Which of 10 crystals of space group Cm that contain selenium has a heat capacity at 300 K of 24.4 J/(K·mol of atoms), within 0.1 J/(K·mol of atoms)? Candidates are calculated one at a time with PBEsol in VASP 6.6.1.

For each candidate, the mean nearest-neighbour distance is already known from earlier calculations and is shown in the table.

```
candidate,mean nearest-neighbour distance (Å)
Mg4Te3Se,2.68
Cd4Te3Se,2.73
MgZn3Se4,2.46
ZnCdSe2,2.49
Cd4Se3S,2.58
Cd2SeS,2.56
MgZnSe2,2.48
Cd4SeS3,2.54
ZnCd3Se4,2.54
Na2In2SeS3,2.70
```

The choice was guided by earlier results for crystals of space group Cm that contain selenium, in which a larger mean nearest-neighbour distance mostly comes with a higher heat capacity at 300 K.

The first calculation is for Na2In2SeS3 and gives 24.2 J/(K·mol of atoms). The value is under the target. Next is Cd4Te3Se, whose mean nearest-neighbour distance is larger, at 2.73 Å. The result is 24.3 J/(K·mol of atoms). Since the result agrees with 24.4 J/(K·mol of atoms), this crystal is the one that was looked for.